**Finding the share of Zn replaced by Be at which ZnSe (zinc blende) reaches a wanted longitudinal speed of sound**

For ZnSe (zinc blende), we ask which share of Zn replaced by Be gives a longitudinal speed of sound of 5.266 km/s, with a tolerance of 0.070 km/s, and answer it with PET-OMAD-S runs in UPET. Runs can be performed at 0, 25, 50, 75 and 100 %, but not at any intermediate setting.

At 0 %, the first result is 4.311 km/s.

Our first choice was an extreme setting, and its result was too low. All remaining candidates therefore lie on one side, and 50 % comes next, with a result of 4.921 km/s.

The last two runs suggest, on a straight line, a setting of about 78 %. We use 75 % and get 5.289 km/s.

This lies within the tolerance, which completes the search.